Dependence of the volume per atom of Zr3CN2 (I4/mmm) on the share of Zr replaced by Hf

The question here is which share of Zr replaced by Hf gives Zr3CN2 (I4/mmm) a volume per atom of 12.457 Å³, within 0.030 Å³. It is answered by a series of PET-MAD-S 1.6 calculations in UPET 0.3.1. Calculations are available only at the settings 0, 33.3, 50, 83.3 and 100 %.

The initial run is made at 83.3 % and gives 12.030 Å³. The first result falls short of the target. To learn which way the value changes, a second run is made at 33.3 %, and it yields 12.302 Å³. The last two results, joined by a straight line, point to about 5 %. Since the nearest available setting is 0 %, the next run is made there. It gives 12.468 Å³. The result falls within the tolerance, which ends the search after three runs.